Goal of this workflow: a strain normal to the plane of 2.7 % (within 0.2 %) for HfTi3N2 (Pmn2_1), reached by adjusting the biaxial strain in the (001) plane. Each run is an r2SCAN calculation in VASP. Only the following settings are available for runs: -2.4, -1.2, +1.2 and +2.4 %.

Running at +1.2 % first, we obtain -1.2 %. So far the value is too low, and a crystal that is stretched in a plane usually gets thinner across it. That points to -1.2 % as the next setting, and it gives 1.2 %. A linear estimate from the last two runs suggests -2.7 %. The nearest setting on offer is -2.4 %, and it gives 2.6 %. This is within the tolerance of the target, so the search stops here.

Here is the full list of runs described above, from first to last.

```
strain (%)  normal strain (%)
1.2                      -1.2
-1.2                      1.2
-2.4                      2.6
```